# A target effective hole mass among crystals that contain strontium

To find an effective hole mass of 2.111 mₑ within 0.040 mₑ among 9 crystals that contain strontium, the candidates are calculated one by one with LDA (VWN) in FLEUR. Before these calculations, all structures were relaxed with PBEsol. For each candidate, the band gap is known from earlier calculations and is given below.

```
candidate   structure  band gap (eV)
Sr3PbS4         Pm-3m           1.34
SrClF          P4/nmm           5.59
SrZrO3            R3m           3.43
SrS         rock salt           2.23
SrIF           P4/nmm           4.15
SrLi4Se2I2     P4/mmm           1.92
SrF2         fluorite           6.65
SrO         rock salt           3.15
SrTe        rock salt           1.55
```

The choice of candidates is guided by earlier results for crystals that contain strontium, in which a larger band gap mostly coincides with a larger effective hole mass.

For Sr3PbS4, the first candidate, the calculation gives 0.146 mₑ. Because the result is too low, SrF2 is calculated next. Its band gap of 6.65 eV is larger, and it yields 2.128 mₑ. The crystal therefore meets the requirement, and no further candidate is examined.